# Search over strain along [1-100] under uniaxial stress for a target minimum direct gap of MoSe2 (R3m)

I wanted to find the strain along [1-100] under uniaxial stress at which the minimum direct gap of MoSe2 (R3m) reaches 1.717 eV, within 0.004 eV, using TASK calculations in GPAW. Before these calculations, I relaxed all structures with HSE06+D3. The available settings are limited to 0, +0.5, +1 and +1.5 %, and I have no runs at any other value.

At 0 %, the first result was 1.743 eV. I started at the end of the available range and got a value that was too high. That leaves only the settings on one side, and I continued with +0.5 %, which gave 1.715 eV. The result lies within the tolerance of the target, so no further runs are needed.